This memo describes a search among 9 films with (110) faces that contain phosphorus for a crystal whose work function is 4.238 eV, within 0.040 eV. Each candidate is calculated in turn with PBEsol in GPAW 26.7.0.

Earlier calculations give the mean nearest-neighbour distance of each candidate, as listed below.

```
candidate,crystal structure,film,mean nearest-neighbour distance (Å)
RuP2(110),Pnnm,7.7 Å,2.3156
BP(110),zinc blende,4.8 Å,1.9225
RhPSe(110),P2_13,8.2 Å,2.2916
TaP(110),I4_1md,7.0 Å,2.4455
ScP(110),rock salt,5.6 Å,2.5826
NbP(110),I4_1md,3.5 Å,2.4428
AgAsPI(110),Pmm2,8.2 Å,2.4400
Al5Sb2P3(110),–,"10 Å, Sb at the surface",2.3888
WP(110),I4_1md,5.7 Å,2.3766
```

For films with (110) faces that contain phosphorus, earlier results indicate that the work function is mostly smaller where the mean nearest-neighbour distance is larger. The choice of candidates follows this trend.

1. We start with RhPSe(110), which gives 4.651 eV.
2. Since the value is too high, the next choice is AgAsPI(110), with a larger mean nearest-neighbour distance of 2.4400 Å. The result is 5.184 eV.
3. Against expectation, AgAsPI(110) lies further from the target. The mean nearest-neighbour distance alone does not decide the outcome, so the search goes on. Since the value is too high, the next choice is ScP(110), with a larger mean nearest-neighbour distance of 2.5826 Å. The result is 4.275 eV.

With this result, the search for a crystal near 4.238 eV is complete.